**Finding the biaxial strain in the (0001) plane that gives In2AsP (R3m) the wanted volume per atom**

We want to find the biaxial strain in the (0001) plane that brings the volume per atom of In2AsP (R3m) to 29.6 Å³, within 0.1 Å³. The volume per atom is calculated with PW91, using SIESTA. Only the settings -1.5, 0, +1.5 and +3 % can be used for the calculations.

Starting at 0 %, the calculation gives 28.4 Å³. The value so far is too low. Since stretching a crystal usually gives it more volume, the next run moves to +1.5 %, which gives 29.0 Å³. From the last two runs, a linear estimate places the target near +3.0 %. The run at +3 %, the nearest available setting, gives 29.6 Å³. That result is close enough to 29.6 Å³, and the search stops.